We look for a crystal with a band gap of 6.205 eV, within 0.200 eV. There are 10 crystals that contain silicon to choose from. Each candidate is calculated on its own, with r2SCAN in GPAW. The structures used here come from an earlier relaxation with PBE, which is another method. The mean atomic mass of each candidate is already known. It is listed below.

```
candidate            mean atomic mass (u)
ZrHfSi2O8 (I-4m2)                   37.82
HfSi3O8 (P2/m)                      32.56
TiSiO4 (F-43m)                      23.32
SiGe4Sn3 (P-43m)                    84.34
SiSn (Cm)                           73.40
CeYCu4Si2Ge2 (P4mm)                 68.46
SiO2 (P4_12_12)                     20.03
FeSi (P2_13)                        41.97
ZrNiPtSi2 (I-4m2)                   80.23
TiSi3O8 (P2/m)                      21.68
```

We use a trend from earlier results. In crystals that contain silicon, a higher mean atomic mass usually comes with a smaller band gap.

For TiSi3O8, the first candidate, the band gap is 1.611 eV. This falls short. We try SiO2, with a lower mean atomic mass of 20.03 u. It gives 6.191 eV. This matches the target of 6.205 eV. The search ends here.